**Search among crystals of space group P4/mmm that contain carbon for a specified elastic constant C44**

Using GPAW 26.7.0 with PBE, 14 crystals of space group P4/mmm that contain carbon are screened one at a time for an elastic constant C44 of 145 GPa, within 4 GPa. The table below lists the formation energy of each candidate, taken from earlier calculations.

```
candidate  formation energy (eV/atom)
Na4Mg2CS2                     -0.1679
TaWC2                         -0.2192
Ta3NbC4                       -0.6528
ZrAlC2                        -0.0248
ZrHfC2                        -0.9639
TaMoC2                        -0.2743
ZrNbC2                        -0.7832
TiNbC2                        -0.7899
ZrVC2                         -0.5073
TaCrC2                        -0.2181
HfTiC2                        -0.8657
HfTaC2                        -0.8349
VMoC2                         -0.1854
ZrTaC2                        -0.8105
```

For crystals of space group P4/mmm that contain carbon, earlier results link a higher formation energy to a lower elastic constant C44 in most cases. The choice of candidates follows that trend.

Run 1: ZrNbC2, with 173 GPa.

With the result too high, the search moves to Ta3NbC4, whose formation energy is -0.6528 eV/atom, a higher value. It yields 184 GPa.

The result for Ta3NbC4 moved away from the target, against the rule of thumb, so formation energy is not all that counts. The search continues. Next, TaMoC2, picked for its higher formation energy of -0.2743 eV/atom because the last value was too high. It returns 150 GPa.

A straight line through the last two results puts the target at a formation energy of about -0.2186 eV/atom. Of the remaining candidates, TaCrC2 comes nearest (-0.2181 eV/atom), and it gives 145 GPa.

The crystal meets the requirement, so no further candidates are checked. Total: four runs.